We are looking for a crystal among 10 crystals of space group Im-3m whose density is 5.506 g/cm³, give or take 0.100 g/cm³. Each candidate is calculated separately with PBE in VASP.

Each candidate comes with a known mean atomic mass, listed below.

```
candidate  mean atomic mass (u)
AlSn4                    100.36
Ba4Y                     127.65
P4C                       27.18
PbF6                      45.88
Si3C4                     18.90
AgSi3                     48.03
In3Sb                    116.55
CdS4                      48.13
Be6S                      12.30
ZnSe4                     76.25
```

Earlier results for crystals of space group Im-3m show that those with a higher mean atomic mass mostly have a higher density. We use this to guide the choice.

Our first candidate, AgSi3, gives a density of 4.678 g/cm³. We are below the target. The next crystal, ZnSe4, has a higher mean atomic mass (76.25 u) and gives 5.437 g/cm³. This is the crystal we were looking for, so the search stops here.